### A search among crystals of three elements for a given minimum direct gap

The target is a minimum direct gap of 4.745 eV, within 0.100 eV. There are 11 crystals of three elements to choose from. Each is calculated in turn with HSE06@PBE in GPAW. The crystal structures were relaxed beforehand with another method, PBE.

All candidates have a known mean atomic mass. The table gives these values.

| candidate | structure | mean atomic mass (u) |
|---|---|---|
| Si3SnO8 | Fmm2 | 27.58 |
| Cs3ICl2 | P-6m2 | 99.42 |
| Mg3Cd5Te8 | Pm | 103.49 |
| RbSnCl3 | cubic perovskite | 62.11 |
| ZrSi3O8 | Fmm2 | 25.29 |
| AlInP2 | R3m | 50.94 |
| InBO3 | R-3c | 34.73 |
| Na3I2Cl | P-3m1 | 59.70 |
| MgZnCl4 | I4_1/amd | 38.58 |
| Cd2SiO4 | I4/mmm | 45.27 |
| LiTaO3 | P4/mbm | 47.18 |

Among crystals of three elements, a higher mean atomic mass mostly goes with a smaller minimum direct gap. This follows from earlier results and guides the search. The search begins with ZrSi3O8. Its minimum direct gap is 6.538 eV. Since the value is too high, we move to a higher mean atomic mass. The candidate is AlInP2 (50.94 u), which gives 2.174 eV. Joining the last two results by a straight line points to a mean atomic mass near 35.83 u. InBO3 is nearest among those left, with 34.73 u, and gives 4.769 eV. The result is close enough to the target of 4.745 eV. This crystal is the answer, found after three runs.